At which uniaxial strain along z does the pressure of Mo (bcc) come to -7.0 GPa, within 0.2 GPa? We find out with PBEsol in the unnamed code. Only a fixed set of settings is available: -3, -2.5, -2, -1.5, -1, -0.5, +0.5, +1, +1.5, +2, +2.5 and +3 %.

We begin with +2 %. This gives -5.3 GPa. Physics points the way here: stretching a crystal lowers the pressure in it. With the value too high, we pick +2.5 %. The result is -6.5 GPa.

The change helps, but too little. The next run goes further, to +3 %, and yields -7.7 GPa. No setting meets the target of -7.0 GPa. The settings +2.5 % and +3 % are neighbours, and the target lies between their results. Neither result falls within the tolerance. The closest is +2.5 %, with -6.5 GPa. A straight line between the two results reaches -7.0 GPa at about +2.71 %.